**Finding a target density among crystals that contain titanium**

Which of 9 crystals that contain titanium has a density of 6.71 g/cm³, within 0.10 g/cm³? I calculated the density with PBEsol in the unnamed plane-wave code, one candidate at a time. The known mean atomic mass of the candidates is as follows.

| candidate | mean atomic mass (u) |
|---|---|
| Sr2TiTaO6 (P4/mmm) | 50.01 |
| ZrTiSi3Ge (C222) | 49.33 |
| TiAg (I4_1/amd) | 77.87 |
| TiNb (Cmmm) | 70.39 |
| Zr2TiGeO8 (I-4) | 35.91 |
| Ti3CrAlN5 (Cm) | 29.26 |
| TiTaAg2 (P-6m2) | 111.14 |
| Ti12TlCd2Sn (P-6m2) | 70.14 |
| ZrTi3O8 (Cmmm) | 30.23 |

I relied on a trend seen in earlier results for crystals that contain titanium: where the mean atomic mass is higher, the density is mostly higher as well.

For the first candidate, ZrTiSi3Ge, the density is 5.30 g/cm³.

The result lies below the target, so the next candidate was Ti12TlCd2Sn, with a higher mean atomic mass of 70.14 u. Its result is 6.71 g/cm³.

I therefore take this crystal as the answer to the search, after two runs in total.